Using HSE06@PBE in GPAW 26.7.0, I searched for the strain along [1-100] under uniaxial stress at which AlInO3 (R32) has a minimum direct gap of 4.294 eV, within 0.010 eV. All calculations start from structures already relaxed with PBEsol. Settings other than -1.5, 0, +1.5 and +3 % could not be run, so only those values are covered.

Starting at +1.5 %, the result is 4.404 eV. To see which way to go from a value that is too high, a second run at 0 % is needed. It gives 4.508 eV. Linearly, the last two runs point to about +3.1 %. I used +3 %, the nearest setting, and got 4.288 eV. With that, the target is met within tolerance and no further runs are needed.